The aim is to find the biaxial strain in the (001) plane at which SiO2 (P4_12_12) has a density of 2.152 g/cm³ (within 0.008 g/cm³), using PET-OMAD-S calculations carried out with UPET 0.3.1. Only the settings -1.5, -0.75, 0, +0.75 and +1.5 % were accessible in the calculations.

The search begins at -0.75 %, where the result is 2.280 g/cm³. Because stretching a crystal usually lowers its density, a result that is too high points to 0 % as the next setting. That run gives 2.237 g/cm³. Joining the last two runs by a straight line gives an estimate of about +1.48 %, and the closest setting that can be used, +1.5 %, gives 2.155 g/cm³. This meets the target: at +1.5 % the value is 2.155 g/cm³, after three runs in total.

All runs described above are listed below in the order in which they were made.

| strain (%) | density (g/cm³) |
|---|---|
| -0.75 | 2.280 |
| 0 | 2.237 |
| 1.5 | 2.155 |